Aim: find the strain along [11-20] under uniaxial stress at which BN (P6_3/mmc) has a minimum direct gap of 3.45 eV, within 0.01 eV. The runs use rev-vdW-DF2 in VASP. The set-up allows 0, +1, +2 and +3 % only, so any answer has to come from one of these.

The first run, at 0 %, gives 3.52 eV. Value too high on the first run, at the limit of the range. With only one side left to try, +1 % is the obvious next step. It returns 3.49 eV. The last two runs, joined by a straight line, point to roughly +2.3 %. Running at +2 %, the nearest available, gives 3.45 eV. That is near enough to 3.45 eV. Search finished after three runs.